At which biaxial strain in the (10-10) plane does Ba4PdO6 (R-3c) attain a density of 6.39 g/cm³ (tolerance 0.01 g/cm³)? This is addressed with r2SCAN calculations performed in VASP. Calculations are available only at the following settings: 0, +0.8, +1.6 and +2.4 %.

The first run, at 0 %, gives 6.51 g/cm³. The result so far is too high. Given that stretching a crystal usually lowers its density, +1.6 % is chosen next and yields 6.39 g/cm³. The target of 6.39 g/cm³ is thus reached within tolerance after two runs.